Task: among 9 crystals of space group P-4m2 that contain arsenic, locate one whose band gap lies within 0.03 eV of 1.07 eV. Each candidate gets its own HSE06@PBE calculation in GPAW. Before these calculations, another method, LDA, relaxes the crystal structures. We already have the mean atomic mass of each candidate, listed here:

\begin{tabular}{lr}
\hline
candidate & mean atomic mass (u) \\
\hline
Ga4AsP3 & 55.8 \\
Ga2SbAs & 84.0 \\
Al2AsP & 40.0 \\
AlInAs2 & 72.9 \\
Ga2AsP & 61.3 \\
Al2SbAs & 62.7 \\
Ga3InAs4 & 78.0 \\
Ga3AlAs4 & 67.0 \\
GaAlAs2 & 61.6 \\
\hline
\end{tabular}

For crystals of space group P-4m2 that contain arsenic, earlier results link a higher mean atomic mass to a smaller band gap in most cases. That guides which candidate comes next. We start with Al2AsP and get 1.89 eV. Since the value is too high, we try Ga3AlAs4, which has a higher mean atomic mass (67.0 u). Result: 1.75 eV. Above target, so a higher mean atomic mass is next: Ga2SbAs (84.0 u) gives 0.90 eV. From the last two results, a straight line places the target at a mean atomic mass of about 80.6 u. Ga3InAs4, with 78.0 u, lies closest and yields 1.07 eV. This is the crystal we want, and the search ends.